### Search over shear strain between [001] and [010] for a target band gap in KNbO3 (Amm2)

For KNbO3 (Amm2), the shear strain between [001] and [010] is adjusted until the band gap comes to 2.09 eV, within 0.02 eV. The band gap is calculated with revPBE in SIESTA. Runs are available only at 0, +1.5, +3 and +4.5 %.

The first setting is 0 %. It gives 2.21 eV. The starting setting was the most extreme one available. Its value exceeded the target. Settings on the far side do not exist, so the search moved the other way. With +3 %, the value is 2.06 eV. The target falls between the values at 0 % and +3 %. A run at +1.5 % gives 2.15 eV. The result for +1.5 % lies on one side of 2.09 eV, and the result for +3 % lies on the other. No setting lies between +1.5 % and +3 %. Neither result is close enough. The nearer result belongs to +3 % and is 2.06 eV. A linear estimate for the target setting is about +2.5 %.